Task: find the pressure at which the lattice parameter a of SnO2 (rutile) reaches 4.7669 Å, within 0.0030 Å. Calculations with PBEsol in VASP answer this. Only the following settings are available for runs: 0, 1.5, 3 and 6 GPa.

The first run, at 0 GPa, gives 4.7731 Å. The value is too high. Since pressure usually shortens the lattice parameters, the next run uses 3 GPa, which gives 4.7426 Å.

Next is 1.5 GPa, between 0 GPa and 3 GPa, which bracket the target. It gives 4.7575 Å. Look at 0 GPa and 1.5 GPa. No other setting lies between them. The target of 4.7669 Å falls between their results. But both results miss the tolerance. So the search ends with 0 GPa as the closest, at 4.7731 Å. Drawing a straight line between the two results gives about 0.6 GPa.